# Exercise: tuning the minimum direct gap of Ba2LaSbO6 (C2/m) through the pressure

The minimum direct gap of Ba2LaSbO6 (C2/m) depends on the pressure. We look for the pressure at which it equals 3.58 eV, within 0.03 eV. All runs use PW91 in SIESTA 5.4.2. The allowed settings are 0, 3, 6 and 12 GPa, and no others.

The first run is at 0 GPa. It gives 3.21 eV.

A first result below the target at the outermost setting leaves only one direction open. The search therefore turns to 6 GPa and finds 3.56 eV. The tolerance is met. The search took two runs.